Which of 10 crystals of two elements had a maximum zone-centre phonon frequency without LO shift of 264.6 cm⁻¹, within 7.0 cm⁻¹? We calculated one candidate after another with PBE+D3 in VASP 6.6.1.

From earlier calculations, the candidates had the following values of volume per atom:

| candidate | structure | volume per atom (Å³) |
|---|---|---|
| NaAs | P4/mmm | 19.5 |
| LiBi | P4/mmm | 23.0 |
| Mg3As2 | P-3m1 | 20.9 |
| NaBi | P4/mmm | 27.8 |
| NaSb | P4/mmm | 25.1 |
| BeCl2 | CdI2 type | 17.7 |
| Al2Cu | antifluorite | 15.6 |
| NaCl | rock salt | 22.5 |
| LiF | rock salt | 8.0 |
| Mg3P2 | P-3m1 | 19.0 |

For crystals of two elements, a larger volume per atom had mostly come with a lower maximum zone-centre phonon frequency without LO shift in earlier results, so the search followed that trend.

1. For the first candidate, Mg3P2, the maximum zone-centre phonon frequency without LO shift came out as 345.9 cm⁻¹.
2. Since the result was too high, we chose LiBi, with a larger volume per atom of 23.0 Å³. It gave 267.6 cm⁻¹.

That matched the target of 264.6 cm⁻¹, so the search stopped after two runs.